Screening crystals that contain tin for a chosen density

Out of 11 crystals that contain tin, we want the one with a density of 5.76 g/cm³, within 0.10 g/cm³. Candidates are calculated in turn with r2SCAN, using GPAW. For all candidates the mean atomic mass is known in advance:

| candidate | structure | mean atomic mass (u) |
|---|---|---|
| Sr2TiSnO6 | P4/mmm | 43.78 |
| Cu3Sn | P6_3/mmc | 77.34 |
| Ge3SnO8 | P2 | 38.72 |
| GeSnTe2 | Cm | 111.63 |
| MnCu2SnSe4 | I-42m | 77.08 |
| CoSn | P6/mmm | 88.82 |
| SnSiO4 | F-43m | 35.13 |
| AlInSn4N2 | P-6m2 | 80.58 |
| Ge4Sn3C | R3m | 82.33 |
| Nb3Sn | Cu3Au type | 99.36 |
| GeSnC | P3m1 | 67.78 |

The choice follows a trend seen for crystals that contain tin. Earlier results show that a higher mean atomic mass mostly comes with a higher density. Starting with SnSiO4, we get 2.62 g/cm³. Too low, which points to a higher mean atomic mass. MnCu2SnSe4, at 77.08 u, gives 5.39 g/cm³. Drawing a line through the last two points, the target sits near a mean atomic mass of 82.68 u. Ge4Sn3C comes closest with 82.33 u and gives 5.77 g/cm³. That is close enough to 5.76 g/cm³. This crystal is the answer, and the search took three runs.